**Finding the strain along [0001] under uniaxial stress at which TiMoTe3S (P3m1) has a desired density**

To establish the strain along [0001] under uniaxial stress at which the density of TiMoTe3S (P3m1) equaled 6.652 g/cm³ to within 0.006 g/cm³, a series of LDA calculations was run in CP2K 2026.2. Only the settings -2.25, -1.5, -0.75 and 0 % were available for the calculations.

The first run, at 0 %, gave 6.612 g/cm³. Because stretching a crystal usually lowers its density and the last result was too low, the search proceeded to -1.5 %. This run gave 6.691 g/cm³.

A straight line through the last two runs reached the target at about -0.76 %. The nearest available setting, -0.75 %, gave 6.653 g/cm³. This met the target of 6.652 g/cm³ within the tolerance, completing the search after three runs.